**Crystals of space group P3m1 with a chosen density**

Which of these 12 crystals of space group P3m1 has a density of 5.7 g/cm³, within 0.3 g/cm³? The density is calculated with PET-OMat-S in UPET 0.3.1, one candidate at a time. For every candidate, the mean atomic mass is known in advance. Here it is:

```json
[
  {"candidate": "Al2Fe6Si3Sn", "mean atomic mass (u)": 49},
  {"candidate": "TaSi2Ge3", "mean atomic mass (u)": 76},
  {"candidate": "ZnPb2Te2Se", "mean atomic mass (u)": 136},
  {"candidate": "Al3B3PN5", "mean atomic mass (u)": 18},
  {"candidate": "ZrHf2C2N", "mean atomic mass (u)": 81},
  {"candidate": "TaCrMo4N6", "mean atomic mass (u)": 58},
  {"candidate": "MnFe2Co7", "mean atomic mass (u)": 58},
  {"candidate": "TaAlC2", "mean atomic mass (u)": 58},
  {"candidate": "GeSn2Pb5", "mean atomic mass (u)": 168},
  {"candidate": "Co3Rh3Ru2", "mean atomic mass (u)": 86},
  {"candidate": "TaNbC", "mean atomic mass (u)": 95},
  {"candidate": "ScAl3N4", "mean atomic mass (u)": 23}
]
```

For crystals of space group P3m1, earlier results point to a simple pattern: the mean atomic mass and the density tend to rise together. A higher mean atomic mass mostly means a higher density, and the choice follows from that. A first calculation for Al3B3PN5 yields a density of 3.2 g/cm³. That is below the target. Next comes TaCrMo4N6, with a higher mean atomic mass of 58 u, and it gives 9.7 g/cm³. A linear estimate from the last two results points to a mean atomic mass of about 33 u. ScAl3N4, at 23 u, is the nearest of those left, and its result is 3.3 g/cm³. Drawing a straight line through the two latest results, the target should lie near a mean atomic mass of 36 u. The closest remaining candidate is Al2Fe6Si3Sn (49 u), which yields 5.8 g/cm³. So this is the crystal in question, and the search stops after four runs.